I sought, among 11 crystals of three elements, a crystal with a mean nearest-neighbour distance of 2.568 Å within 0.020 Å. The mean nearest-neighbour distance was computed with optB88-vdW in CP2K 2026.2, one candidate at a time.

The candidates and their known mean atomic masses are as follows.

| candidate | mean atomic mass (u) |
|---|---|
| LaCO (C2/m) | 55.6 |
| TaSnS4 (P-3m1) | 71.3 |
| GaIn3As4 (P-43m) | 89.2 |
| HfNF (Pmn2_1) | 70.5 |
| SnSeS (P2/m) | 76.6 |
| BaSnO2 (P4mm) | 72.0 |
| SrSnN2 (P4/nmm) | 58.6 |
| Al2NiPt (P4/mmm) | 76.9 |
| TaAlC2 (P6_3mc) | 58.0 |
| MgCdS2 (I-42d) | 50.2 |
| GeSn6C7 (R3m) | 62.1 |

Earlier results for crystals of three elements show that those with a higher mean atomic mass mostly have a larger mean nearest-neighbour distance. I use this to guide the choice of the next candidate.

The first candidate is GaIn3As4, with a mean nearest-neighbour distance of 2.593 Å. Too high. The next choice is therefore Al2NiPt, with a lower mean atomic mass of 76.9 u. Its result is 2.563 Å. The search is over: this is the crystal that meets the target of 2.568 Å.